The aim of this numerical experiment is to find the biaxial strain in the (110) plane at which the volume per atom of TaVSi2As2 (P4mm) reaches 15.2 Å³, within 0.1 Å³, using PBEsol calculations in VASP. The setup permits computations at 0, +1.2, +2.4 and +3.6 %, and no further settings are included in the series.

A first calculation at 0 % gives a value of 14.9 Å³. As the current result is too low and stretching a crystal usually gives it more volume, the search continues on the side this indicates, with +1.2 %. That run gives 15.2 Å³. This lies within the tolerance around the target of 15.2 Å³, so the search ends here after two runs.